## Searching films with (100) faces for a crystal with a target ionisation energy

This search looks through 9 films with (100) faces for an ionisation energy of 5.339 eV, within 0.080 eV. I ran LDA calculations in GPAW for one candidate after another. All structures used here had first been relaxed with PBEsol. Earlier calculations provide the band gap for all candidates. I list them here.

```
candidate       crystal structure                     film  band gap (eV)
LiSbBr2F2(100)             Pmn2_1                    7.8 Å           3.05
Ga2AsP(100)                 P-4m2                   17.7 Å           0.80
Al2BSbAs2(100)               Imm2                    7.8 Å           0.74
GaIn2P3(100)                I-4m2                    8.1 Å           1.08
Hf3Ti2O10(100)                  –   9 Å, Ti at the surface           1.43
GaNO4(100)                    I-4                    4.5 Å           3.20
ZrTiO4(100)                  Pmma                    7.8 Å           2.38
MgZnCdO3(100)                Imm2                    8.3 Å           0.98
Ga2O3(100)                      –  12 Å, Ga at the surface           2.17
```

Earlier results for films with (100) faces show that those with a larger band gap mostly have a higher ionisation energy. I use this to guide the choice. My first calculation was for GaNO4(100). It gave 8.102 eV. The result is above the target. Next came Al2BSbAs2(100), with a smaller band gap of 0.74 eV, which gave 5.314 eV. This crystal is the one I was looking for.